Calculations with LDA in Quantum ESPRESSO 7.5 were used to find the biaxial strain in the (001) plane at which the minimum direct gap of TiO2 (rutile) came to 1.88 eV, to within 0.01 eV. Runs were available for 0, +1.2, +2.4 and +3.6 %, and only for these.

A first run was made at 0 %. It gave 1.85 eV. Next came +2.4 %, which gave 1.91 eV. It was chosen because the first run, made at an extreme setting, had given a value that was too low, leaving settings on one side only. From the last two runs, a linear estimate placed the target near +1.2 %. Since +1.2 % was the closest available setting, it was used, giving 1.87 eV. This was within the tolerance, and the search ended after three runs.